At which thickness of a film with (001) faces does the density of states near the Fermi level of WSi2 (I4/mmm) come to 0.61 states/eV per atom, within 0.03 states/eV per atom? I tried to answer this with PBEsol calculations in VASP 6.6.1. The geometries were relaxed beforehand, using PBE. The settings available to me were limited to 3.9, 7.9, 11.8 and 15.7 Å.

At 3.9 Å, the result is 1.15 states/eV per atom. At the edge of the available range, the first setting gives a value above the target. The search is thus restricted to one side. Setting 11.8 Å is tried next and yields 0.54 states/eV per atom. 3.9 Å and 11.8 Å lie on either side of the target, so 7.9 Å is the natural next step. It gives 0.61 states/eV per atom. Since this is within the tolerance, there was no need for another run.